We sought the strain along [100] under uniaxial stress at which the volume per atom of TaNb3Se8 (P2/m) reaches 21.15 Å³ to within 0.02 Å³, using PBEsol calculations in GPAW. Runs are available at -1.5, -0.75, 0, +0.75 and +1.5 % and at no other settings.

At +1.5 %, the initial run gave a value of 21.40 Å³. The value obtained so far was too high. Since stretching a crystal usually gives it more volume, the next run used 0 %, which gave 21.22 Å³. The last two results, joined by a straight line, point to about -0.58 %. A calculation at the nearest available setting, -0.75 %, gave 21.14 Å³. The result is within the tolerance, and no further runs were needed. In total the search took three runs.